### Selection of a crystal with a required density from crystals of space group P-3m1 that contain carbon

From a set of 9 crystals of space group P-3m1 that contain carbon, a crystal with a density of 10.7 g/cm³ (tolerance 0.2 g/cm³) is sought. The calculations are carried out with PET-OMAD-S in UPET, for one candidate at a time. For all candidates, the mean atomic mass is available in advance, as shown below.

| candidate | mean atomic mass (u) |
|---|---|
| Nb4CS2N | 57.7 |
| Zr2CN | 52.1 |
| ZrTa2C3 | 81.5 |
| Sc3C2Cl | 32.4 |
| BaAl2C2 | 43.1 |
| Hf2TiC3 | 73.5 |
| ZrMo3C2N2 | 53.9 |
| NbSiC2 | 36.3 |
| Rb2PtC2 | 78.0 |

Previous results for crystals of space group P-3m1 that contain carbon suggest that the density is mostly higher when the mean atomic mass is higher, and the candidates are chosen accordingly.

Calculated first, BaAl2C2 gives a density of 4.7 g/cm³. Too low. The search turns to ZrTa2C3, whose mean atomic mass of 81.5 u is higher, and finds 11.8 g/cm³. From the last two results, a linear estimate suggests a mean atomic mass of about 75.6 u. The nearest candidate still available is Hf2TiC3, with a mean atomic mass of 73.5 u. It returns 10.6 g/cm³. The result is within the tolerance, and the search ends with this crystal.